## Screening films that contain scandium for a crystal with a given band gap

Suppose we need a crystal with a band gap of 0.816 eV, within 0.100 eV, from a set of 13 films that contain scandium. Calculations with PBE in Quantum ESPRESSO are done for one candidate after another. We begin from the mean nearest-neighbour distance of each candidate, known from earlier calculations and shown in the table below.

| candidate | crystal structure | film | mean nearest-neighbour distance (Å) |
|---|---|---|---|
| ScN(001) | rock salt | 6.8 Å | 2.1990 |
| Sc5PN4(001) | I4/m | 7.1 Å | 2.2133 |
| ScZr3Si4(100) | Imm2 | 9.5 Å | 2.5825 |
| Sc2Pb(10-10) | P6_3/mmc | 4.4 Å | 3.0276 |
| ScNbB2(100) | Pmn2_1 | 9.5 Å | 2.0707 |
| ScAlAsP(100) | Pmn2_1 | 6.1 Å | 2.4211 |
| ScAl3Pd2(111) | – | 14 Å, Sc at the surface | 2.5808 |
| YSc2N3(010) | Immm | 4.7 Å | 2.1685 |
| Y2ScNbO7(010) | Cm | 9.6 Å | 1.9586 |
| ScAlAs2(11-20) | R-3m | 3.8 Å | 2.4938 |
| YScO3(11-20) | P3m1 | 5.3 Å | 2.0455 |
| Sc2GaN3(10-10) | P-3m1 | 5.5 Å | 1.9682 |
| ScRu(110) | CsCl type | 18.2 Å | 2.7462 |

Since earlier results for films that contain scandium show that a larger mean nearest-neighbour distance mostly goes with a smaller band gap, this trend serves as a guide in the search.

The search opens with ScRu(110), whose band gap is 0.000 eV. Since the result is too low, we move to ScAlAs2(11-20), whose mean nearest-neighbour distance of 2.4938 Å is smaller. Its result is 0.890 eV. That settles the search: this crystal is the one that was looked for.